Calculations with LDA in the unnamed code were made to find at which isotropic strain the shortest interatomic distance of Mg2Ge (antifluorite) would come to 2.806 Å, with a tolerance of 0.008 Å. No settings other than -3, -2.5, 0 and +3 % could be used for the runs.

At 0 %, the first calculation yielded 2.722 Å. Because stretching the lattice lengthens the bonds, and the value up to this point was too low, +3 % was taken as the next setting. It yielded 2.804 Å. This lay within the tolerance of the target, and the search ended there after two runs.